## Pressure and the density of Nb2SiC (Pmmn)

At which pressure does the density of Nb2SiC (Pmmn) reach 6.88 g/cm³, within 0.02 g/cm³? Calculations with PET-MAD-S 1.6 in UPET 0.3.1 answer this. Only the settings 0, 3, 6 and 12 GPa are available for runs.

The first run, at 0 GPa, gives 6.70 g/cm³. A value that is too low calls for a change of setting. Since pressure raises the density, the change went toward 6 GPa. This gave 6.88 g/cm³. The value falls within the tolerance. The search took two runs in all.